Goal: a static permittivity of 12.55 ± 0.30 among 11 crystals that contain phosphorus. Candidates are calculated one by one (PBEsol, VASP 6.6.1). Earlier calculations give the band gap of each candidate:

| candidate | structure | band gap (eV) |
|---|---|---|
| TaRuP | half-Heusler | 0.48 |
| Al5As2P3 | I-4m2 | 1.32 |
| Al3As2P | Cmc2_1 | 1.70 |
| Mg2GeSnP4 | I-4 | 1.48 |
| Al7GaP8 | Pm | 1.65 |
| Ca6AsP2I3 | C2/m | 1.44 |
| BaMg2P2 | P-3m1 | 1.09 |
| K5PS4Cl2 | Amm2 | 2.79 |
| AlGa2InP4 | P-4m2 | 1.34 |
| B2AsP | P3m1 | 0.89 |
| LiBePS4 | I-4 | 2.61 |

Guide: for crystals that contain phosphorus, earlier results show a lower static permittivity mostly where the band gap is larger.

For Mg2GeSnP4, tried first, the static permittivity comes out at 12.07.

Below the target, so a smaller band gap is needed: Ca6AsP2I3, at 1.44 eV, gives 12.49.

So this crystal is the one sought.